Here we look for a crystal with a maximum zone-centre phonon frequency without LO shift of 402 cm⁻¹, within 3 cm⁻¹, among 10 crystals of space group Cm that contain phosphorus. One candidate at a time is calculated with GFN1-xTB using tblite 0.8.0. From earlier calculations we already know the mean nearest-neighbour distance of each candidate. The table lists them.

| candidate | mean nearest-neighbour distance (Å) |
|---|---|
| AlGa2As2P | 2.409 |
| Ga8SbP7 | 2.446 |
| Ga3As2P | 2.463 |
| In8SbP7 | 2.591 |
| Al3Ga2As2P3 | 2.405 |
| Al2AsP | 2.385 |
| Al2GaAs2P | 2.397 |
| In6As5P | 2.609 |
| Al6As5P | 2.392 |
| Al8SbP7 | 2.394 |

For crystals of space group Cm that contain phosphorus, earlier results show a common pattern: when the mean nearest-neighbour distance is larger, the maximum zone-centre phonon frequency without LO shift is mostly lower. Let's use that to pick candidates.

To start, we calculate In8SbP7 and obtain 344 cm⁻¹.

This is too low, so a crystal with a smaller mean nearest-neighbour distance is taken next: Ga3As2P, with 2.463 Å. It gives 313 cm⁻¹.

This time the rule of thumb did not hold: Ga3As2P took us further from the target. Clearly the mean nearest-neighbour distance is not the only factor, so we go on. Because the result is too low, we choose Al2AsP, whose mean nearest-neighbour distance of 2.385 Å is smaller. Its result is 406 cm⁻¹.

Next, we draw a straight line through the last two results. It meets the target near a mean nearest-neighbour distance of 2.388 Å, so we take Al6As5P, the closest remaining candidate at 2.392 Å, and get 402 cm⁻¹.

This crystal matches the target, which ends the search after four runs.